# Which of the crystals that contain gallium has the wanted maximum zone-centre phonon frequency without LO shift

I looked for a crystal among 14 crystals that contain gallium whose maximum zone-centre phonon frequency without LO shift is 344.44 cm⁻¹, allowing 3.00 cm⁻¹ either way, using PBE+D3(BJ) in the unnamed plane-wave code on one candidate at a time.

From earlier calculations I already have the bulk modulus for every candidate, listed below.

```
candidate    structure  bulk modulus (GPa)
GaIn3Se3S           Pm               28.61
GaTlTeSe         P-6m2               26.18
GaS             P6_3mc               34.46
GaSe            P6_3mc               30.89
GaInTe2         P6_3mc               24.43
Ga3InTe2Se2       P3m1               27.88
Ga3SeS2           C2/m               32.76
GaInS2           P-6m2               31.42
GaInSeS            R3m               30.15
Ga4TeSe2S         P3m1               30.42
GaTe          P6_3/mmc               26.55
GaS           P6_3/mmc               34.49
GaInTeSe         P-6m2               26.80
Ga2TeSe           P3m1               28.71
```

For crystals that contain gallium, earlier results suggest that the maximum zone-centre phonon frequency without LO shift is mostly higher when the bulk modulus is higher. I pick the next candidate with this in mind.

My first calculation is for Ga2TeSe. The result is 288.09 cm⁻¹. The value falls short, so the next candidate is GaS (P6_3/mmc), with the higher bulk modulus of 34.49 GPa. I get 357.75 cm⁻¹. The last two results define a straight line that reaches the target at a bulk modulus of about 33.39 GPa. Of the candidates not yet calculated, Ga3SeS2 (32.76 GPa) is closest, and its result is 353.43 cm⁻¹. That is too high, so I take a crystal with a lower bulk modulus: GaInS2, with 31.42 GPa. It gives 331.37 cm⁻¹. This entry ends the search. Judging by the computed values and the rule I followed, the target crystal would need a bulk modulus from 31.42 GPa to 32.76 GPa. I could not find an untried candidate within those bounds. Of all results, Ga3SeS2's 353.43 cm⁻¹ was the closest.